Goal: a mean nearest-neighbour distance of 1.930 Å for FeCo2NiB4 (Pm), within 0.001 Å, by adjusting the biaxial strain in the (010) plane. All runs use LDA in VASP 6.6.1. The available settings are -2, -1, 0, +1 and +2 %. I cannot run the calculation at any other value.

I start at 0 %, which gives 1.936 Å. So far the result has been too high. Stretching a crystal usually moves its atoms apart, which is why I chose -1 % for the next run. The result was 1.932 Å. Moving the same way again, I run at -2 %, since the last step did not go far enough. The result is 1.929 Å. With that, the target is met and no further runs are needed. If I interpolate between the runs, exactly 1.930 Å corresponds to roughly -1.67 %.

For reference, here are all the runs from this workflow in the order in which they were carried out.

```
strain (%)  mean nearest-neighbour distance (Å)
0                                         1.936
-1                                        1.932
-2                                        1.929
```